Among 11 crystals of four elements, which one reaches a Young's modulus of 107 GPa, to within 8 GPa? Candidates are calculated one by one with PET-OMat-S in UPET 0.3.1. The following table shows the mean nearest-neighbour distance of the candidates, as obtained in earlier calculations.

```
candidate,mean nearest-neighbour distance (Å)
Mg2SiGeN4 (Pc),1.854
ZrMnInAu (P4mm),2.902
ScAl3Ga4N8 (Pm),1.937
CdSnPbCl6 (P312),2.742
Cd4TeSeS2 (Amm2),2.634
AlInB2Sb4 (Cm),2.428
Al4CoNiPt2 (Amm2),2.526
AlGa5As5N (Pm),2.310
SrFe2PbO6 (P4/mmm),2.118
BaHfAl2O6 (R3),2.002
ScNbRu2Si2 (Pmn2_1),2.535
```

Earlier results for crystals of four elements show that those with a larger mean nearest-neighbour distance mostly have a lower Young's modulus. This guides the choice of the next candidate. First candidate: AlInB2Sb4, with a Young's modulus of 72 GPa. The result is below the target. I turn to a crystal with a smaller mean nearest-neighbour distance, AlGa5As5N (2.310 Å), which gives 104 GPa. This is the crystal that was looked for, so the search ends here.